Screening crystals of space group Cmcm that contain fluorine for a target band gap

This search covers 8 crystals of space group Cmcm that contain fluorine and targets a band gap of 3.1 eV within 0.3 eV. The band gap is calculated for each candidate in turn, with r2SCAN in VASP 6.6.1. For each candidate, the mean nearest-neighbour distance is already known from earlier calculations:

| candidate | mean nearest-neighbour distance (Å) |
|---|---|
| BiCN2F | 1.6803 |
| K2TeOF4 | 2.1691 |
| K2WOF4 | 2.1554 |
| NaGaF4 | 1.9596 |
| NaAlF4 | 1.8775 |
| NaBF4 | 1.5489 |
| BaAsF | 2.5984 |
| K2SeOF4 | 2.0805 |

We are guided by a trend from earlier results for crystals of space group Cmcm that contain fluorine: a larger mean nearest-neighbour distance mostly comes with a smaller band gap.

The first result, for NaGaF4, is 5.9 eV. The result is above the target. Next is K2WOF4, with a larger mean nearest-neighbour distance of 2.1554 Å, giving 1.1 eV. The last two results point, on a straight line, to a mean nearest-neighbour distance of about 2.0738 Å. The nearest remaining crystal is K2SeOF4, with 2.0805 Å, giving 5.6 eV. The search closes here with no crystal found. Based on the results and the search rule, the wanted crystal should have a mean nearest-neighbour distance between 2.0805 Å and 2.1554 Å. No remaining candidate lies there, and the nearest value came from K2WOF4, with 1.1 eV.